Using PET-MAD-S 1.6 in UPET 0.3.1, I searched for the pressure that brings the lattice parameter a of Mg2Si (antifluorite) to 6.1492 Å, within 0.0090 Å. The settings are limited to 0, 1.5, 3, 4.5 and 6 GPa, so any run has to use one of them.

My first run was at 0 GPa. It gave 6.3301 Å. At this point the result was too high. It is known that pressure usually shortens the lattice parameters, and that told me which side to search on. The next setting was 3 GPa, with a result of 6.2347 Å. A linear estimate from the last two runs points to about 5.7 GPa. I used 6 GPa, the closest available setting, and it gave 6.1525 Å. Since this lies within the tolerance, no further runs were needed. The search took three runs in total.

For reference, here are all of these runs in the order they were carried out.

| pressure (GPa) | a (Å) |
|---|---|
| 0 | 6.3301 |
| 3 | 6.2347 |
| 6 | 6.1525 |